For 9 crystals that contain carbon, the question is which one reaches a Young's modulus of 112.1 GPa within 10.0 GPa. One candidate after another is calculated with PET-OMat-S, using UPET. For each candidate, the formation energy is known from earlier calculations and is given here.

```
candidate  structure  formation energy (eV/atom)
ZrCrSiC          R3m                     −0.3031
TiTaV2C4        C2/m                     −0.6182
Si4SnC5        I-4m2                      0.0109
Si8GeC7           Pm                     −0.0509
MoSi2C3         Imm2                      0.2282
TaV2C3         P-62c                     −0.2093
Fe3RuC4           R3                      0.5331
Ge3C            P2/m                      0.5140
ZrWC2         P4/mmm                     −0.3437
```

Guided by earlier results for crystals that contain carbon, in which a higher formation energy mostly came with a lower Young's modulus, the search picks its candidates accordingly.

1. The first candidate is TiTaV2C4, with a calculated Young's modulus of 437.5 GPa.
2. A higher formation energy is needed after this high result, and Ge3C, at 0.5140 eV/atom, is calculated next, giving 111.0 GPa.

In total two runs were needed to find the crystal that was looked for.